The aim here is to find the biaxial strain in the (001) plane that gives SiC (zinc blende) a density of 3.095 g/cm³ within 0.008 g/cm³. All calculations were done with PBEsol in VASP. Only 0, +1.5, +3 and +4.5 % can be used as settings.

At 0 %, the first calculation yields 3.215 g/cm³. The value so far is too high. Since stretching a crystal usually lowers its density, I moved to +1.5 %, which gave 3.155 g/cm³. A straight line through the last two runs reaches the target at about +3.0 %. The nearest available setting is +3 %, which gives 3.099 g/cm³. The value is within the tolerance, so the search was complete after three runs.